At which shear strain between [0001] and [11-20] does the mean nearest-neighbour distance of BiFeO3 (R3c) come to 1.993 Å, within 0.001 Å? We answer this with HSE06 calculations in the unnamed code. The search is limited to the settings 0, +1.8, +3.6 and +5.4 %.

A run at 0 % comes first. It returns 2.002 Å.

An extreme setting was tried first. The value there is too high. Only one direction is left open. Setting +1.8 % is run next. It yields 1.998 Å.

From the last two runs, a straight line gives about +4.1 %. We take +3.6 %, the nearest setting. It returns 1.993 Å.

This is within the tolerance. The search ends.